Matching a target density in GeSe (R3m) by varying the biaxial strain in the (0001) plane

This search looks for the biaxial strain in the (0001) plane that brings the density of GeSe (R3m) to 5.728 g/cm³, with a tolerance of 0.008 g/cm³, using PBEsol calculations run in GPAW. We were able to run the calculations at -1, 0, +1 and +2 %, and at no other settings.

A first calculation at 0 % gives a value of 5.792 g/cm³.

With the value too high, the choice of the next setting follows from the fact that stretching a crystal usually lowers its density. Accordingly, +1 % is tried next, and it yields 5.733 g/cm³.

This is within the tolerance of the target, so the search ends here.